Among 10 crystals of two elements, we want one with a minimum direct gap of 1.816 eV, give or take 0.070 eV. The calculations use LDA (VWN) in FLEUR MaX-R8.1 and treat one candidate per run. The geometries used here come from an earlier relaxation with r2SCAN+D3(BJ).

For every candidate, the mean atomic mass is known beforehand and given below.

| candidate | structure | mean atomic mass (u) |
|---|---|---|
| Bi2S3 | R-3m | 102.8 |
| CuI | wurtzite | 95.2 |
| TeBr2 | rutile | 95.8 |
| HfS2 | Fd-3m | 80.9 |
| InTe | R3m | 121.2 |
| AuCl3 | P2_1/c | 75.8 |
| SnO | Pmn2_1 | 67.4 |
| MgI2 | CdI2 type | 92.7 |
| SiS2 | P4_2/nmc | 30.7 |
| Tl2O | R-3m | 141.6 |

Earlier results for crystals of two elements show that those with a higher mean atomic mass mostly have a smaller minimum direct gap. This guides which candidate to try next. The search begins with HfS2, whose minimum direct gap is 0.393 eV. Too low, so we choose a lower mean atomic mass. The next candidate is SiS2 (30.7 u), which gives 1.788 eV. This is the crystal the search was looking for.